Using PBEsol in the unnamed code, we looked for the biaxial strain in the (100) plane at which the minimum optical phonon frequency of Sc3In2N5 (Immm) comes to 114 cm⁻¹, allowing a deviation of 1 cm⁻¹. Calculations are available only at -1.5, 0, +1.5 and +3 %, so the answer is limited to these settings.

We started at 0 %, which gives 110 cm⁻¹. The value is below the target, but a single run gives no direction, so we tried +1.5 % next and obtained 106 cm⁻¹. By a linear estimate from the last two results the target lies near −1.5 %, so the next run was at −1.5 %, the closest available, giving 114 cm⁻¹. The result falls within the tolerance, so no further runs are needed. In total the search took three runs.